A target ionisation energy among films that contain carbon

Out of 10 films that contain carbon, we want the one with an ionisation energy of 4.84 eV, within 0.03 eV. Candidates are calculated in turn with PBE, using GPAW.

Earlier calculations give the band gap of each candidate. The table below lists them.

<table>
<tr><th>candidate</th><th>crystal structure</th><th>film</th><th>band gap (eV)</th></tr>
<tr><td>Si2GeSnC2(11-20)</td><td>P3m1</td><td>7.1 Å</td><td>0.146</td></tr>
<tr><td>Si6SnC(11-20)</td><td>R3m</td><td>3.8 Å</td><td>0.178</td></tr>
<tr><td>Al2CS(11-20)</td><td>R-3m</td><td>9.6 Å</td><td>0.147</td></tr>
<tr><td>BaCO3(11-20)</td><td>R3m</td><td>8.1 Å</td><td>3.777</td></tr>
<tr><td>Rb2PdC2(11-20)</td><td>P-3m1</td><td>8.2 Å</td><td>0.741</td></tr>
<tr><td>SiSnC2(110)</td><td>I-42d</td><td>10.1 Å</td><td>0.534</td></tr>
<tr><td>Si3GeSnC3(11-20)</td><td>P3m1</td><td>8.5 Å</td><td>0.183</td></tr>
<tr><td>AlAuC2N4(010)</td><td>C2/m</td><td>4.8 Å</td><td>2.587</td></tr>
<tr><td>In2TeC(11-20)</td><td>R3m</td><td>4.0 Å</td><td>1.049</td></tr>
<tr><td>Si5C(11-20)</td><td>P3m1</td><td>3.6 Å</td><td>0.638</td></tr>
</table>

The choice follows a trend seen for films that contain carbon. Earlier results show that a larger band gap mostly comes with a higher ionisation energy.

Starting with AlAuC2N4(010), we get 5.78 eV.

That is too high, so the next pick has a smaller band gap: In2TeC(11-20), at 1.049 eV. It gives 5.01 eV.

The linear estimate from the last two results is a band gap of about 0.709 eV. Of those left, Rb2PdC2(11-20) is nearest at 0.741 eV: 2.65 eV.

So here is where the search ends. Going by the results so far and the rule we searched with, the crystal we want should have a band gap between 0.741 eV and 1.049 eV. None of the untried candidates falls in that window. The closest we got was In2TeC(11-20), at 5.01 eV.